Finding the biaxial strain in the (100) plane that gives HfTi3N4 (C2/m) the wanted mean nearest-neighbour distance

For HfTi3N4 (C2/m), we want the biaxial strain in the (100) plane at which its mean nearest-neighbour distance equals 2.1035 Å within 0.0010 Å. Runs with PBE in CP2K settle this. Calculations were possible only at -3, -2, -1 and 0 %.

The search begins at 0 %, with a result of 2.1255 Å. The value so far is too high. Since stretching a crystal usually moves its atoms apart, the next setting should lie on the side that corrects this, so we try −1 %, which gives 2.1181 Å. A linear estimate from the last two runs puts the target near −3.0 %, so we run at −3 %, the closest setting available, and get 2.1033 Å. With this result inside the tolerance, we can stop the search.